At which biaxial strain in the (001) plane does the density of ZnGeN2 (Pna2_1) reach 5.683 g/cm³, within 0.020 g/cm³? We answer this with calculations using MACE-MPA-0 in MACE. Runs are available at -2, -1, 0, +1 and +2 % and at no other settings.

We start at 0 % and get 5.820 g/cm³. It helps to recall that stretching a crystal usually lowers its density. With the value too high, this points us toward +2 %, which gives 5.649 g/cm³. Since 0 % and +2 % bracket the target, the next run goes in between, at +1 %. The result is 5.734 g/cm³. The search ends without a match. The settings +1 % and +2 % sit next to each other, and the target of 5.683 g/cm³ falls between their results, yet both miss the tolerance. Of the two, +2 % comes closest with 5.649 g/cm³. If we draw a straight line between the two results, it meets the target at roughly +1.6 %.

The runs described so far are summarised below, in the order in which they were done.

| strain (%) | density (g/cm³) |
|---|---|
| 0 | 5.820 |
| 2 | 5.649 |
| 1 | 5.734 |